Here I looked for the pressure that gives Ta2O5 (I4/mmm) a mean nearest-neighbour distance of 1.910 Å, allowing a deviation of 0.001 Å. All runs used PBE in GPAW 26.7.0. Keep in mind that we can only run the calculations at 0, 1.5, 3, 4.5 and 6 GPa, so the answer has to be one of those settings.

Starting at 0 GPa, the value is 1.923 Å. The current result is too high, and pressure usually brings the atoms closer together. Putting those two together, the next setting to try was 1.5 GPa. It gave 1.916 Å. A straight line through the last two runs reaches the target at about 2.8 GPa. The nearest setting available is 3 GPa, which gives 1.910 Å. That is within the tolerance, so the search stops here.